The question addressed was which of 14 crystals that contain nitrogen would have a band gap of 3.09 eV with a tolerance of 0.20 eV. Calculations with TASK in GPAW were performed on one candidate at a time. The crystal structures had been relaxed beforehand with PBEsol. The following table gives the mean atomic mass of each candidate, which was known before the search began.

| candidate | structure | mean atomic mass (u) |
|---|---|---|
| Sc2GaN3 | P-3m1 | 33.6 |
| ScGaN2 | Fd-3m | 35.7 |
| PtAsN | P2_13 | 94.7 |
| Ge5SnN8 | I-4 | 42.4 |
| GaN | wurtzite | 41.9 |
| HfGe5N8 | I-4 | 46.7 |
| AlB3N4 | P6_3mc | 14.4 |
| SiGe5N8 | I-4 | 35.9 |
| Si3N4 | I-43d | 20.0 |
| Al2InN3 | Cc | 35.1 |
| Ge3N4 | P6_3/m | 39.1 |
| ScGaN2 | R-3m | 35.7 |
| Si3Ge3N8 | C2 | 29.6 |
| SiGePbN4 | I2_12_12_1 | 52.0 |

Earlier work on crystals that contain nitrogen had shown a general tendency for a higher mean atomic mass to accompany a smaller band gap, and the search followed this tendency. The first calculation, for ScGaN2 (Fd-3m), yielded 2.17 eV. To raise the result, a candidate with a lower mean atomic mass was selected, namely Si3N4 (20.0 u). It gave 5.67 eV. The value lay above the target, so the search moved to a higher mean atomic mass. For Al2InN3, with 35.1 u, the calculation gave 3.13 eV. This crystal matched the target of 3.09 eV, and the search ended after three runs.